Goal: find the biaxial strain in the (0001) plane at which the density of LaSeF (P6_3/mmc) reaches 6.064 g/cm³, within 0.010 g/cm³. Calculations with PET-OMat-S in UPET 0.3.1. Only -1, 0, +1 and +2 % are open for calculation.

First run at −1 % gives 6.183 g/cm³. As stretching a crystal usually lowers its density, a value that is too high calls for a step toward 0 %. That run gives 6.108 g/cm³. Drawing a line through the last two results gives about +0.6 %. At +1 % the result is 6.038 g/cm³. The target of 6.064 g/cm³ is bracketed by the neighbouring settings 0 % and +1 %, yet both results miss the tolerance. The nearer one is +1 %, giving 6.038 g/cm³. A straight line between them reaches 6.064 g/cm³ at about +0.6 %. No available setting meets the target.